We now seek, among 14 crystals that contain zirconium, a crystal with a band gap of 1.67 eV, allowing 0.09 eV. The band gap is obtained with PBEsol in GPAW for one candidate after another. All crystal structures were first relaxed with a different method, namely PBE, and then used in these calculations. What we know in advance is the mean atomic mass of each candidate, shown in the table below.

```
candidate	mean atomic mass (u)
Zr2HfTiS8 (I-42m)	55.44
K2ZrZnSe4 (F-43m)	68.84
ZrHf3Si4 (Pmm2)	92.38
ZrWN2 (P-6m2)	75.77
BaZrTe3 (P6_3/mmc)	122.27
ZrMnB2O6 (R-3)	26.38
Zr2As3Se (P4mm)	81.03
ZrHfNiP (Pm)	89.85
ZrGeO4 (P-42_1m)	37.98
Zr3Ge3N8 (R3)	43.12
Zr3GeO8 (Immm)	39.52
ZrHf3O8 (C222)	62.89
CaZrGa2Pb2 (Amm2)	114.19
ZrHfCu2 (Pmma)	99.20
```

Earlier results for crystals that contain zirconium show that those with a higher mean atomic mass mostly have a smaller band gap. This guides the choice of the next candidate.

The first candidate is Zr2As3Se, whose band gap comes out as 0.00 eV.

Since the value is too low, the next candidate is ZrGeO4, with a lower mean atomic mass of 37.98 u. Its result is 2.24 eV.

A linear estimate from the last two results places the target near a mean atomic mass of 48.93 u. The closest candidate left is Zr3Ge3N8, with 43.12 u. It yields 1.13 eV.

The value falls short, so we pick Zr3GeO8, whose mean atomic mass is lower at 39.52 u. It yields 1.98 eV.

After four runs, the search stops here with nothing found. Read together with the rule that guided the choice of candidates, the results place the mean atomic mass of the wanted crystal between 39.52 u and 43.12 u. No candidate that remains untried has a mean atomic mass in that interval, and the nearest value obtained was 1.98 eV, for Zr3GeO8.